### Candidates for a given electron affinity among films with (11-20) faces that contain nitrogen

It is to be found which of 11 films with (11-20) faces that contain nitrogen reaches an electron affinity of 4.33 eV to within 0.07 eV. For this, PBE calculations in GPAW are run on one candidate at a time. The crystal structures had been relaxed with PBEsol before these calculations were made.

For each candidate, the band gap has been determined in earlier calculations. These values are collected in the table below.

| candidate | crystal structure | film | band gap (eV) |
|---|---|---|---|
| AlGaAsN(11-20) | P3m1 | 7.0 Å | 0.948 |
| InAlN2(11-20) | R3m | 4.9 Å | 0.549 |
| Ga2PN(11-20) | P3m1 | 3.5 Å | 2.326 |
| InN(11-20) | wurtzite | 10.6 Å | 0.409 |
| AlN(11-20) | wurtzite | 9.3 Å | 3.044 |
| Al2PN(11-20) | R3m | 5.2 Å | 0.828 |
| Cd3Hg2Ge5N10(11-20) | – | 8 Å, Hg at the surface | 0.327 |
| ZnGeN2(11-20) | R3m | 9.6 Å | 0.349 |
| ZnSiN2(11-20) | P3m1 | 9.1 Å | 1.118 |
| Ga2In2AsP2N(11-20) | – | 8 Å, N at the surface | 0.998 |
| Al2GaN3(11-20) | P3m1 | 9.4 Å | 2.285 |

In choosing candidates, use is made of earlier results for films with (11-20) faces that contain nitrogen, in which a smaller electron affinity was mostly found where the band gap was larger.

A first calculation was made for ZnGeN2(11-20), giving 4.94 eV. Since the result was too high, ZnSiN2(11-20) was chosen next for its larger band gap of 1.118 eV. A value of 3.99 eV was obtained. Drawing a straight line through the last two results gives a band gap of about 0.843 eV for the target. Among those left, Al2PN(11-20) (0.828 eV) is nearest, and it yielded 4.36 eV. The result matches the target, 4.33 eV, and this crystal is accepted. The search is completed after three runs.